A worked search: minimum direct gap across films that contain nitrogen

Which crystal should we pick? The candidates are 14 films that contain nitrogen. The goal is a minimum direct gap of 0.698 eV, within 0.080 eV. We compute the minimum direct gap of each candidate separately, with PBE in VASP.

From earlier calculations, we have the following values of mean nearest-neighbour distance.

```json
[
  {"candidate": "GaInN2(11-20)", "crystal structure": "P3m1", "film": "8.5 Å", "mean nearest-neighbour distance (Å)": 1.979},
  {"candidate": "AlCuNCl(11-20)", "crystal structure": "P3m1", "film": "9.7 Å", "mean nearest-neighbour distance (Å)": 1.979},
  {"candidate": "InN(110)", "crystal structure": "zinc blende", "film": "8.9 Å", "mean nearest-neighbour distance (Å)": 2.142},
  {"candidate": "Sc2InN3(110)", "crystal structure": "I4/mmm", "film": "6.9 Å", "mean nearest-neighbour distance (Å)": 2.221},
  {"candidate": "B2PN(11-20)", "crystal structure": "P3m1", "film": "8.7 Å", "mean nearest-neighbour distance (Å)": 1.633},
  {"candidate": "AlN(11-20)", "crystal structure": "wurtzite", "film": "6.3 Å", "mean nearest-neighbour distance (Å)": 1.828},
  {"candidate": "YAlGaN3(100)", "crystal structure": "P2_1", "film": "5.1 Å", "mean nearest-neighbour distance (Å)": 1.914},
  {"candidate": "TaNO(001)", "crystal structure": "P2_1/c", "film": "7.7 Å", "mean nearest-neighbour distance (Å)": 1.953},
  {"candidate": "YSc2GaIn2N6(110)", "crystal structure": "–", "film": "10 Å, Ga at the surface", "mean nearest-neighbour distance (Å)": 2.160},
  {"candidate": "Sc3In2N5(010)", "crystal structure": "Immm", "film": "4.6 Å", "mean nearest-neighbour distance (Å)": 2.197},
  {"candidate": "AlBN2(11-20)", "crystal structure": "P3m1", "film": "7.2 Å", "mean nearest-neighbour distance (Å)": 1.597},
  {"candidate": "Ga2AsN(11-20)", "crystal structure": "P3m1", "film": "7.3 Å", "mean nearest-neighbour distance (Å)": 2.054},
  {"candidate": "ScInN2(10-10)", "crystal structure": "R-3m", "film": "3.8 Å", "mean nearest-neighbour distance (Å)": 2.138},
  {"candidate": "YScN2(010)", "crystal structure": "C2/m", "film": "5.0 Å", "mean nearest-neighbour distance (Å)": 2.166}
]
```

We can use a trend seen in films that contain nitrogen. Those with a larger mean nearest-neighbour distance mostly have a smaller minimum direct gap.

1. First up: YSc2GaIn2N6(110). We get a minimum direct gap of 0.455 eV.
2. Since the value is too low, a crystal with a smaller mean nearest-neighbour distance is chosen next. This is ScInN2(10-10), with 2.138 Å, and it gives 0.409 eV.
3. With ScInN2(10-10), we got further from the target, not closer. The rule of thumb failed here. Other factors matter besides the mean nearest-neighbour distance. The search continues. With the result below the target, the search moved to Ga2AsN(11-20), whose mean nearest-neighbour distance is smaller at 2.054 Å, and obtained 0.595 eV.
4. To bring the value up, the next candidate has a smaller mean nearest-neighbour distance: GaInN2(11-20) (1.979 Å). The result is 0.657 eV.

This crystal meets the target, 0.698 eV, and we stop after four runs.